# The lattice parameter b of Sb2CO5 (Imm2) as a function of pressure

For Sb2CO5 (Imm2), we search for the pressure that gives a lattice parameter b of 4.404 Å within 0.002 Å. The runs use LDA in SIESTA 5.4.2. Calculations are available only at 0, 1.5, 3 and 4.5 GPa.

The search begins at 0 GPa, with a result of 4.444 Å. So far the value is too high. The next setting is 3 GPa, chosen because pressure usually shortens the lattice parameters. It gives 4.416 Å. The last two runs suggest, by a straight line, about 4.3 GPa. The closest setting we can use is 4.5 GPa. It yields 4.403 Å. The tolerance is met, and the search ends here.

All runs described above are listed below in order.

```
pressure (GPa)  b (Å)
0               4.444
3               4.416
4.5             4.403
```